The lattice parameter c of InAlSb2 (R3m) depends on the pressure. Target: 21.9667 Å, tolerance 0.0300 Å. Each run is a PET-MAD-S 1.6+D3(BJ) calculation in UPET 0.3.1. Runs are possible at 0, 1, 2 and 4 GPa only.

At 2 GPa, the first calculation gives 21.6889 Å.

It is known that pressure usually shortens the lattice parameters. The value is too low, so 0 GPa is the next setting. It gives 21.9629 Å. The result is close enough to 21.9667 Å. The search ends here, after two runs.